We have 12 crystals that contain chlorine and want one whose density is 7.717 g/cm³, give or take 0.200 g/cm³. The density is calculated with VASP at the rev-vdW-DF2 level, one crystal at a time. The following table gives the mean atomic mass of each candidate. These values are already known.

```
candidate    structure  mean atomic mass (u)
Cr3InCl4O4        Fmm2                  39.7
WCl2O2          Pmc2_1                  57.3
TiCl2F2           Cmmm                  31.4
NiBrCl             R3m                  58.0
Ni2BrCl3          C2/m                  50.6
PdBrCl            R-3m                  73.9
Ge3SnAsS2Cl         Pm                  63.9
Au2ICl            Amm2                 139.1
CuBiCl2O          Cmcm                  71.9
NbCrAs2Cl2       P-6m2                  60.9
WPCl             P-6m2                  83.4
Bi2BrClO2         P4mm                  94.2
```

A helpful pattern from earlier results on crystals that contain chlorine is that a higher mean atomic mass usually comes with a higher density. We follow it when choosing. The first candidate is Cr3InCl4O4. Its density comes out as 3.927 g/cm³. The result is below the target, so the next candidate should have a higher mean atomic mass. We choose Bi2BrClO2, with 94.2 u, and get 7.837 g/cm³. The result is near enough to 7.717 g/cm³, and this crystal is the one we wanted.